Finding the biaxial strain in the (0001) plane that gives Ni3Pb2S2 (R-3m) a target in-plane stress

We determine the biaxial strain in the (0001) plane at which Ni3Pb2S2 (R-3m) has an in-plane stress of 1.0 GPa. The tolerance is 0.2 GPa. Calculations use PET-OMat-S as implemented in UPET 0.3.1. Calculations are available only at -2, -1, +1 and +2 %.

We begin with -1 %, which gives -1.1 GPa. The current result is too low. It is known that more stretching needs more tensile stress. This points to +2 %, which yields 1.8 GPa. Fitting a straight line to the last two points gives roughly +1.2 %. The nearest setting we can use is +1 %. It returns 0.9 GPa. This is within the tolerance, so no further run is needed.

All runs are listed below in the order in which they were made.

\begin{tabular}{lr}
\hline
strain (\%) & in-plane stress (GPa) \\
\hline
-1 & -1.1 \\
2 & 1.8 \\
1 & 0.9 \\
\hline
\end{tabular}